# Search among crystals with the zinc-blende structure for a target band gap

This search goes through 10 crystals with the zinc-blende structure to find a band gap of 1.558 eV within 0.060 eV. The calculations use PBE in FLEUR MaX-R8.1, one candidate at a time. Before these calculations, the structures were relaxed with PBEsol.

The candidates and their known mean atomic masses are listed below.

```
candidate  mean atomic mass (u)
AlP                       28.98
CuCl                      49.50
HgS                      116.33
HgTe                     164.09
TaN                       97.48
HfN                       96.25
AgCl                      71.66
MgTe                      75.95
HgSe                     139.78
AlAs                      50.95
```

We rely on a trend found in earlier results for crystals with the zinc-blende structure. A higher mean atomic mass there mostly comes with a smaller band gap. This trend informs which candidate to try. Starting with CuCl, the result is 0.658 eV. The value lies below the target. The next choice is AlP, with a lower mean atomic mass of 28.98 u. It gives 1.594 eV. This value is within the tolerance. The search ends with this crystal, after two runs.